For SrHfO3 (cubic perovskite), the task is to tune the pressure until the mean nearest-neighbour distance is 2.212 Å, within 0.002 Å. Each setting is calculated with PBE in GPAW 26.7.0. The calculations can be done at 0, 3, 6 and 9 GPa and at no other settings.

Our first calculation was done at 0 GPa. It gives 2.250 Å. Our current value was too high. Physics helps here: pressure usually brings the atoms closer together. That fixes the side of the next setting, 3 GPa, and the run there gave 2.237 Å. From a linear estimate through the last two points, the target lies near 8.8 GPa. We ran the closest available setting, 9 GPa, and obtained 2.213 Å. This lies close enough to the target value of 2.212 Å, so no further runs are needed.